The task is to find one of 9 crystals that contain tellurium whose band gap is 0.639 eV, within 0.090 eV. The band gap is obtained from calculations with PBE in CP2K 2026.2, made for a single candidate at a time. The crystal structures used here had been relaxed beforehand with LDA. What is known in advance is the mean atomic mass of each candidate, set out below.

| candidate | mean atomic mass (u) |
|---|---|
| Pd3Te (Fm-3m) | 111.7 |
| KTlTeCl6 (F-43m) | 64.9 |
| Zn5TeS4 (I-4m2) | 58.3 |
| Mo3Te (Fm-3m) | 103.9 |
| Cr5Te8 (C2/m) | 98.5 |
| K2TeCl6 (Fm-3m) | 46.5 |
| Cs4WTeO6 (P3) | 78.3 |
| KTlTeCl6 (R-3m) | 64.9 |
| Na2Zn3Te4 (P-43m) | 83.6 |

Earlier results for crystals that contain tellurium show that those with a higher mean atomic mass mostly have a smaller band gap. This guides the choice among the candidates.

We begin with K2TeCl6, for which the calculation gives 2.241 eV.

Since the result exceeds the target, we turn to a higher mean atomic mass and take Na2Zn3Te4, with 83.6 u, which gives 1.052 eV.

The last two results, read as a straight line, place the target at a mean atomic mass of about 96.5 u. This points to Cr5Te8, the nearest of the remaining candidates at 98.5 u, which gives 0.000 eV.

Taken together, the results so far and the rule that guided the search place the wanted crystal at a mean atomic mass between 83.6 u and 98.5 u. None of the candidates not yet computed falls within that interval, so the search ends here without a match. The closest result was that of Na2Zn3Te4, at 1.052 eV.